Which of these 11 crystals of four elements has an elastic constant C12 of 124.85 GPa, within 4.00 GPa? To find out, we calculate the elastic constant C12 candidate by candidate, with MACE-MPA-0+D3(BJ) in MACE. The following table gives the formation energy for each candidate, as obtained in earlier calculations.

```
candidate    structure  formation energy (eV/atom)
MgZn3CdS5          R3m                       -0.94
CsRbPb2Cl6      P4/mmm                       -1.69
K2Hg2SbP         P-6m2                       -0.27
Zn4Si3GeSb8        P-4                        0.09
Ga8Te2Se3S3       P3m1                       -0.54
Na2TaNbO6        Fm-3m                       -2.71
Sr3Si6N2O12        P-3                       -2.89
AlGaIn3As5         R3m                       -0.23
LaAl2BiO6        P-3m1                       -2.73
SrTi2SnO6        Fm-3m                       -2.91
CdHgTeSe          P3m1                       -0.28
```

For crystals of four elements, earlier results suggest a simple trend: the formation energy and the elastic constant C12 tend to move in opposite directions, so a higher formation energy mostly means a lower elastic constant C12. We let this trend guide the search. We start the search with Na2TaNbO6 and obtain 76.01 GPa. Since the value is too low, the next candidate should have a lower formation energy. We take SrTi2SnO6, with -2.91 eV/atom, which gives 122.72 GPa. That matches the target of 124.85 GPa, so this is the crystal we wanted, and the search is complete after two runs.